The question is which of 14 crystals of three elements has a density of states near the Fermi level of 0.51 states/eV per atom, within 0.02 states/eV per atom. I calculate the density of states near the Fermi level for one candidate at a time with r2SCAN+SOC in VASP. All structures used here had first been relaxed with PBE. The candidates and their known mean atomic masses:

| candidate | mean atomic mass (u) |
|---|---|
| TaSiGe2 (P-4m2) | 88.6 |
| NbAlRu2 (Heusler) | 80.5 |
| Hf3TaC4 (R-3m) | 95.6 |
| AlGaBi2 (P4/mmm) | 128.7 |
| ZrTiC2 (P4/mmm) | 40.8 |
| AlRu2W (Heusler) | 103.2 |
| TiNbC2 (P4/mmm) | 41.2 |
| NaSn2As2 (R-3m) | 82.1 |
| HfTiC2 (P4/mmm) | 62.6 |
| ZrSiGe2 (Amm2) | 66.1 |
| GaAuBi2 (P4/mmm) | 171.2 |
| LiMgSn (P6_3/mmc) | 50.0 |
| HfSiGe2 (Pm) | 88.0 |
| SiGe4Pb3 (P3m1) | 117.5 |

Among crystals of three elements, a higher mean atomic mass has mostly gone with a higher density of states near the Fermi level in earlier results. I let this guide my choice. Run 1: HfTiC2, with a density of states near the Fermi level of 0.13 states/eV per atom. With the result below the target, I go to a higher mean atomic mass and calculate SiGe4Pb3 (117.5 u). It gives 0.32 states/eV per atom. The value is below the target. I move to AlGaBi2, whose mean atomic mass is higher (128.7 u), and obtain 0.52 states/eV per atom. That matches the target of 0.51 states/eV per atom within the tolerance, and I stop after three runs.